A crystal is sought among 17 crystals that contain antimony whose minimum direct gap lies within 0.10 eV of 3.82 eV. The candidates are calculated in turn with PBEsol, run in CP2K 2026.2. All calculations used structures previously relaxed with r2SCAN.

Known mean atomic masses of the candidates:

| candidate | mean atomic mass (u) |
|---|---|
| Na2Sb4O11 (R-3c) | 42 |
| FeSbO2F2 (C2/c) | 41 |
| LiWSbO6 (Imma) | 45 |
| InAlSb2 (P3m1) | 96 |
| Ga2BSbAs2 (P3m1) | 70 |
| Y3Au3Sb4 (I-43d) | 134 |
| Hf4CoIr3Sb4 (P-43m) | 153 |
| Li7SbO6 (R3) | 19 |
| Al2InSb3 (I-4m2) | 89 |
| BaMnSbF (P4/nmm) | 83 |
| InSbO4 (P3_121) | 50 |
| BaSrCa2Sb2O (I4mm) | 81 |
| Rb2AgSbCl6 (Fm-3m) | 61 |
| SbO2 (C2/c) | 51 |
| NbSbO4 (P2_1/c) | 46 |
| SiSb12O20 (I23) | 55 |
| Ca2ScSbO6 (P4/mmm) | 34 |

For crystals that contain antimony, earlier results suggest that a higher mean atomic mass usually comes with a smaller minimum direct gap, so the choice follows that trend.

1. The first candidate is Rb2AgSbCl6. Its minimum direct gap comes out as 2.24 eV.
2. The value is too low. Moving to a lower mean atomic mass, we calculate Li7SbO6, whose mean atomic mass is 19 u, and obtain 3.81 eV.

This matches the target of 3.82 eV within the tolerance. The crystal sought has been found.